The question addressed here is which of 12 crystals of three elements reaches a Fermi velocity of 3.414 ×10⁵ m/s, allowing a deviation of 0.200 ×10⁵ m/s. Candidates were calculated singly with revPBE in VASP 6.6.1. Structural relaxation was carried out beforehand with PBEsol, and the resulting structures were used without further change. The table below lists the mean atomic mass of each candidate, which is already known.

```
candidate  structure  mean atomic mass (u)
InPdSn2        P-3m1                   115
ZrVN2           Imm2                    43
HfVN2           Imm2                    64
LaMnAu2       P4/mmm                   147
FeCo2Pt         P2/m                    92
VWN2            Imm2                    66
GeSn2C           R3m                    81
AlCoRh          P3m1                    63
CoCuPt2         Pmmm                   128
Fe2PdPt         Pmmm                   103
PdPtTe2          R3m                   139
Ti2SiGe        P-6m2                    49
```

The selection is guided by earlier results for crystals of three elements: in these, a higher mean atomic mass mostly goes with a higher Fermi velocity.

The first candidate is LaMnAu2, whose Fermi velocity comes out as 4.452 ×10⁵ m/s. The next candidate is CoCuPt2, selected for its lower mean atomic mass of 128 u, since the previous value was too high. Its result is 3.522 ×10⁵ m/s. This crystal meets the target within the tolerance and is the one sought.